## A target density for ZrTi2Pb3O9 (Cmmm): search over the pressure

The pressure is sought at which the density of ZrTi2Pb3O9 (Cmmm) reaches 8.22 g/cm³, within 0.01 g/cm³. This is answered by calculations with PBEsol in VASP 6.6.1. Available settings: 0, 1.5, 3 and 4.5 GPa. No other settings can be run.

The search is started at 4.5 GPa. The result is 8.43 g/cm³. 3 GPa is chosen next. The reason is that the current value is too high and pressure raises the density. The run at 3 GPa gives 8.36 g/cm³. By a linear estimate, about 0.0 GPa is needed. This is rounded to 0 GPa. There, 8.22 g/cm³ is obtained. The tolerance is met, so no further runs are needed.